To find out which pressure gives ZnCu2GeSe4 (I-42m) a mean nearest-neighbour distance of 2.400 Å, within 0.001 Å, we carry out a series of r2SCAN calculations in VASP 6.6.1. Calculations are available only at the following settings: 0, 0.5, 1 and 2 GPa.

At 1 GPa, the first run gives 2.395 Å. The value so far is too low. Since pressure usually brings the atoms closer together, the next setting to try is 0 GPa, which gives 2.406 Å.

Drawing a straight line through the two most recent results, the target lies at roughly 0.55 GPa. At the nearest setting, 0.5 GPa, the result is 2.400 Å. This is within the tolerance, so the search ends here after three runs.